## Finding the pressure that gives Ti8CN3 (P2/m) a set lattice parameter c

Find, with PBEsol in SIESTA, the pressure that gives Ti8CN3 (P2/m) a lattice parameter c of 9.81 Å within 0.01 Å. The available settings are 0, 3, 6, 9 and 12 GPa, and no others.

First, at 0 GPa, the result is 9.86 Å.

So far the value is too high, and pressure usually shortens the lattice parameters. This points to 3 GPa, giving 9.81 Å. The result is close enough to 9.81 Å, so the search is complete after two runs.